For NaInS2 (R-3m), we want a lattice parameter a of 3.8444 Å (within 0.0070 Å) and ask which share of In replaced by Y gives it. Calculations with PBEsol in VASP 6.6.1 were used to find out. Only the settings 0, 33.3, 66.7 and 100 % were possible for the runs.

The run at 100 % comes out at 3.9341 Å.

The value from the first run, at the extreme setting, was too high. With only one direction left to go, we moved on to 66.7 %. This run gave 3.8875 Å.

Drawing a straight line through the last two results puts the target near 36 %, so we ran the closest available setting, 33.3 %, and got 3.8403 Å.

That lies within the tolerance of the target, so no more runs are needed.

The table below lists all the runs described above, in the order in which they were made.

```
share replaced (%)   a (Å)
100                 3.9341
66.7                3.8875
33.3                3.8403
```